## Dependence of the volume per atom of CsAu (CsCl type) on biaxial strain in the (110) plane

The aim is to find the biaxial strain in the (110) plane at which the volume per atom of CsAu (CsCl type) reaches 37.19 Å³, within 0.08 Å³. This is determined with PBEsol calculations in VASP. Runs are available at 0, +0.8, +1.6 and +2.4 % and at no intermediate or further settings.

The run at 0 % is the first and gives 36.25 Å³. Because stretching a crystal usually gives it more volume, a value that is too low indicates which side to search. The next setting was +0.8 %, and the result was 36.65 Å³. From the last two runs, a linear estimate gives roughly +1.88 %. The next run is therefore at +1.6 %, the nearest possible setting, and gives 37.04 Å³. The direction was right, but a larger step is needed. At +2.4 %, the result is 37.44 Å³. Neither +1.6 % nor +2.4 % gives a result within the tolerance, although 37.19 Å³ lies between the two, and no setting lies between them. Of the two, +1.6 % is closer, with 37.04 Å³. A linear estimate puts the target at about +1.90 %.